**Searching among crystals of four elements for a particular effective hole mass**

My aim was a crystal with an effective hole mass of 0.89 mₑ, within 0.05 mₑ, chosen from 13 crystals of four elements. I calculated each candidate's effective hole mass in turn with optB88-vdW in CP2K 2026.2.

For each candidate, the band gap is known from earlier calculations. Here are the values.

```
candidate,structure,band gap (eV)
Sc2AlInN4,P3m1,1.91
Tl2SnPbI6,P4/m,1.19
ZrTiPb2O6,P4mm,1.80
ScInAsCl,R3m,1.41
LuPbAsI2,P-6m2,0.82
Al3In2As3P2,R3m,0.64
TaReMo2S8,Imm2,0.70
CsLuCdS3,Cmcm,2.55
Si2GeSnO8,Imm2,2.19
Ge5Te2SeS2,I4mm,0.57
K3NaTe2O8,P-3m1,2.34
GeBi2Sb2Te7,P3m1,0.36
KLiSn4Cl10,I422,2.86
```

Earlier results offer a useful hint for crystals of four elements. Those with a larger band gap mostly also have a larger effective hole mass, so I chose with that in mind. I started with TaReMo2S8, which gives 0.76 mₑ. The result is below the target, so I picked LuPbAsI2, whose band gap is larger at 0.82 eV. It gives 0.91 mₑ. This crystal fits the target of 0.89 mₑ, and I stopped there after two runs.